At which share of Be replaced by Zr does Be (hcp) have a volume per atom of 22.831 Å³, to within 0.700 Å³? Calculations with PET-OMAD-S in UPET are used to answer this. We can run the calculations at 0, 16.7, 50, 83.3 and 100 %, and at no other settings.

The first run, at 0 %, gives 7.821 Å³. Too low at the extreme setting means the remaining settings are all on one side. The next run uses 50 % and returns 15.772 Å³.

Next, 100 % is chosen as the setting nearest to 94 %, where a straight line through the last two runs meets the target. It gives 22.458 Å³. Here the result falls within the tolerance around the target 22.831 Å³, and the search ends.

All of the runs mentioned above appear in the following table, in the order they were carried out.

| share replaced (%) | volume per atom (Å³) |
|---|---|
| 0 | 7.821 |
| 50 | 15.772 |
| 100 | 22.458 |